This search asks which of 10 crystals that contain carbon reaches a maximum atomic spin moment of 0.448 μB, within 0.060 μB. We use LDA in Quantum ESPRESSO 7.5 and calculate one candidate at a time.

The table below lists the density of states near the Fermi level for each candidate, taken from earlier calculations.

```json
[
  {"candidate": "AlFe3C (Pm-3m)", "DOS within 0.2 eV of the Fermi level (states/eV per atom)": 1.1},
  {"candidate": "TiCrCN (P4/mmm)", "DOS within 0.2 eV of the Fermi level (states/eV per atom)": 0.8},
  {"candidate": "AuRuC2O6 (R-3)", "DOS within 0.2 eV of the Fermi level (states/eV per atom)": 0.5},
  {"candidate": "NbVC2 (P-6m2)", "DOS within 0.2 eV of the Fermi level (states/eV per atom)": 0.9},
  {"candidate": "TaCrC2 (P4/mmm)", "DOS within 0.2 eV of the Fermi level (states/eV per atom)": 0.8},
  {"candidate": "MnAuC2O6 (R-3)", "DOS within 0.2 eV of the Fermi level (states/eV per atom)": 0.4},
  {"candidate": "VAuC2O6 (R-3)", "DOS within 0.2 eV of the Fermi level (states/eV per atom)": 0.5},
  {"candidate": "VC (WC type)", "DOS within 0.2 eV of the Fermi level (states/eV per atom)": 1.1},
  {"candidate": "TiRuCN (P4/mmm)", "DOS within 0.2 eV of the Fermi level (states/eV per atom)": 0.8},
  {"candidate": "MnPd3B2C2 (P-6m2)", "DOS within 0.2 eV of the Fermi level (states/eV per atom)": 0.4}
]
```

A useful guide here comes from earlier results for crystals that contain carbon. In these, a higher density of states near the Fermi level is mostly found together with a smaller maximum atomic spin moment, and we chose candidates accordingly.

1. The first candidate is MnPd3B2C2, and its maximum atomic spin moment comes out as 1.373 μB.
2. Since we are above the target, we look for a higher density of states near the Fermi level. For AuRuC2O6 it is 0.5 states/eV per atom, and the result is 0.475 μB.

With this result the crystal meets the requirement, and the search stops.